We have 12 crystals that contain germanium and want one with a bulk modulus of 112 GPa, allowing 6 GPa. Calculations with SevenNet-0 in SevenNet are made for one candidate at a time. The volume per atom of each candidate is known from earlier calculations and is listed below.

| candidate | volume per atom (Å³) |
|---|---|
| MgGeN2 (P2_1/c) | 12.643 |
| Ge2SeS (R-3m) | 21.704 |
| Ge3SnPb3C (Cm) | 28.924 |
| Co4Si3Ge (Pmc2_1) | 12.082 |
| HfSiGePbO8 (Imm2) | 11.081 |
| Hf2GeSnO8 (Pmmm) | 11.960 |
| Zr3Ge3N8 (R3) | 14.025 |
| SiGeSn2 (P3m1) | 28.776 |
| Ni6Pt2Si7Ge (Pm) | 13.173 |
| GeS (rock salt) | 20.214 |
| MnCu4HgGe2Te8 (Amm2) | 28.915 |
| In2Cd3GeO8 (Cm) | 14.187 |

To choose the next candidate, we use a trend seen in earlier results for crystals that contain germanium: where the volume per atom is larger, the bulk modulus is mostly lower.

1. Our first candidate, Ni6Pt2Si7Ge, has a bulk modulus of 152 GPa.
2. This is too high, so we turn to a crystal with a larger volume per atom: GeS, whose volume per atom is 20.214 Å³. It gives 55 GPa.
3. The last two results, joined by a straight line, reach the target at a volume per atom of roughly 16.077 Å³. In2Cd3GeO8, with 14.187 Å³, is the nearest candidate left, and its result is 110 GPa.

The search is finished, since this crystal comes close enough to 112 GPa. It took three runs.